This page tracks a search among 10 crystals of four elements. The goal is a minimum direct gap of 3.4 eV, give or take 0.1 eV. Candidates are calculated one by one with r2SCAN in VASP. The geometries come from an earlier relaxation with PBEsol.

The mean atomic mass is already known for every candidate. It is listed below.

\begin{tabular}{lr}
\hline
candidate & mean atomic mass (u) \\
\hline
Li2TaVSe6 (R3) & 71.96 \\
BaHfAl2O6 (P4/mmm) & 46.58 \\
ScZr2AuO6 (I-42m) & 52.04 \\
Sr2TeSeO6 (Pm) & 47.78 \\
PbBiClO2 (Cmcm) & 96.73 \\
KNa4CuSb2 (R-3m) & 54.77 \\
MgZnSi2O6 (Cm) & 24.18 \\
YNbGe2O8 (I-4) & 37.92 \\
LuYAl2O6 (P4/mmm) & 41.38 \\
Zn4PbTe4Se (R3m) & 105.81 \\
\hline
\end{tabular}

We pick candidates using earlier results for crystals of four elements. In that group, a higher mean atomic mass mostly means a smaller minimum direct gap. The first candidate is BaHfAl2O6. Its minimum direct gap comes out as 3.0 eV. The value falls short. YNbGe2O8 has a lower mean atomic mass, namely 37.92 u. We calculate it and get 3.4 eV. This is the crystal the search was after. It took two runs to find it.